Among 9 crystals of space group P4/mmm, one with a maximum zone-centre phonon frequency without LO shift of 373.54 cm⁻¹ (tolerance 6.00 cm⁻¹) is sought. Each candidate is calculated in turn at the HSE06 level in the unnamed plane-wave code. For all candidates the mean atomic mass is available in advance:

| candidate | mean atomic mass (u) |
|---|---|
| CdPbS2 | 96 |
| TiAl5Ir | 54 |
| Ba6SiGeO2 | 96 |
| Ta5Mo3 | 149 |
| Rh2WMo | 121 |
| V5Mo3 | 68 |
| Al2Ni3Cu | 49 |
| Al3Cu2Ru | 52 |
| GaRh5P | 88 |

Among crystals of space group P4/mmm, a higher mean atomic mass has mostly been found together with a lower maximum zone-centre phonon frequency without LO shift in earlier results. This trend is used to select candidates.

The search starts with GaRh5P, which gives 355.89 cm⁻¹.

Below target. Next is TiAl5Ir, with a lower mean atomic mass (54 u). Result: 369.79 cm⁻¹.

This crystal is the one sought, and the search ends.